### Selecting from crystals of three elements by band gap

Which of 13 crystals of three elements has a band gap of 1.88 eV within 0.20 eV? Band gap is calculated one candidate at a time with HSE06+D3 in VASP. Below are the volumes per atom of all candidates, as calculated earlier.

```
candidate   structure  volume per atom (Å³)
HfW2O8          P-3m1                  16.7
GeSbTe3           R-3                  32.7
P2Te2Se          R-3m                  23.6
NbInF8           Amm2                  12.7
MgGa2Se4         R-3m                  24.3
Bi4Sb2Se3       P-3m1                  30.0
ZrHfSe6           P-1                  24.0
Sb5As3Se12         Pm                  26.7
SiTeS            Ima2                  32.4
P8Se11S            P1                  26.3
ZrHf3S8         P-3m1                  22.9
AuCN              R3m                  20.7
In8Se5S3           Cm                  29.1
```

Previous results for crystals of three elements mostly pair a larger volume per atom with a smaller band gap, and candidates are chosen accordingly.

For AuCN, the first candidate, band gap is 4.43 eV. The value is above the target, so the next candidate has a larger volume per atom. This is In8Se5S3 (29.1 Å³), which gives 1.38 eV. The last two results, joined linearly, point to a volume per atom of about 27.7 Å³. Of those left, Sb5As3Se12 is closest (26.7 Å³). Result 1.09 eV. For Sb5As3Se12 the value went the wrong way, so volume per atom is not the only factor. Continuing. Since the target is undershot, the next candidate is ZrHfSe6, whose volume per atom is smaller at 24.0 Å³, and it returns 1.14 eV. Below the target, so a smaller volume per atom is tried next. ZrHf3S8, at 22.9 Å³, gives 1.90 eV. This crystal is the one looked for, and the search ends here.